We have 13 crystals that contain hafnium and want one with a density of states near the Fermi level of 0.519 states/eV per atom, allowing 0.020 states/eV per atom. Calculations with PBE in VASP are made for one candidate at a time. We start from values of volume per atom that were already calculated for every candidate:

```
candidate   structure  volume per atom (Å³)
HfTi2CN2         Immm                  10.6
Hf2TiNiSi4         Pm                  15.4
ZrHfIrP            Pm                  18.0
BaHfTi2O6      P4/mmm                  12.1
ZrHfCN             Cm                  12.4
HfW2CN2        I4/mmm                  11.0
HfWN2          P4/mmm                  10.9
Hf4Cr2BN        P-3m1                  15.8
ZrHfMo4         F-43m                  18.2
Zr2HfCN2       I4/mmm                  12.3
HfMnIn2Si2      P-3m1                  18.5
Hf2PdH2        I4/mmm                  12.6
BaHfTi2O6         R32                  12.5
```

Earlier results for crystals that contain hafnium show that those with a larger volume per atom mostly have a higher density of states near the Fermi level. We use this to guide the choice. The first candidate is Zr2HfCN2, and its density of states near the Fermi level comes out as 0.269 states/eV per atom. This is too low, so we turn to a crystal with a larger volume per atom: Hf4Cr2BN, whose volume per atom is 15.8 Å³. It gives 0.874 states/eV per atom. Since we are above the target, we choose a crystal with a smaller volume per atom. ZrHfCN, at 12.4 Å³, gives 0.241 states/eV per atom. The result is below the target. We therefore try Hf2TiNiSi4, with a larger volume per atom of 15.4 Å³, and obtain 0.525 states/eV per atom. The search is finished, since this crystal comes close enough to 0.519 states/eV per atom. It took four runs.